Goal of this workflow: among 10 crystals that contain barium, find one whose volume per atom is within 0.50 Å³ of 24.29 Å³. The candidates are calculated one at a time in VASP 6.6.1 at the PBE level.

To guide the choice, here is the known mean atomic mass of each candidate.

```json
[
  {"candidate": "BaCaSn2O6", "structure": "Fm-3m", "mean atomic mass (u)": 51.1},
  {"candidate": "BaPr2MnS5", "structure": "I4/mcm", "mean atomic mass (u)": 70.5},
  {"candidate": "BaCu2GeO4", "structure": "P-3m1", "mean atomic mass (u)": 50.1},
  {"candidate": "BaCdSb2", "structure": "I4/mmm", "mean atomic mass (u)": 123.3},
  {"candidate": "BaCaLuAsO6", "structure": "P4/nmm", "mean atomic mass (u)": 52.3},
  {"candidate": "Ba2Cr2CuP4", "structure": "Ibam", "mean atomic mass (u)": 62.9},
  {"candidate": "Ba2NaLiH6", "structure": "Fm-3m", "mean atomic mass (u)": 31.1},
  {"candidate": "Ba2NbSbO6", "structure": "P4/mmm", "mean atomic mass (u)": 58.5},
  {"candidate": "Ba3ZrNbSnO9", "structure": "Amm2", "mean atomic mass (u)": 57.3},
  {"candidate": "Ba5Al8Fe", "structure": "C2/m", "mean atomic mass (u)": 68.5}
]
```

Among crystals that contain barium, a higher mean atomic mass has mostly gone with a larger volume per atom in earlier results, and the search uses this to choose candidates. Our first calculation is for Ba2NbSbO6, with a result of 15.48 Å³. The result is below the target. Next is BaPr2MnS5, whose mean atomic mass is higher at 70.5 u, and it comes out at 24.09 Å³. That matches 24.29 Å³ within the tolerance, so this crystal is the one, found after two runs.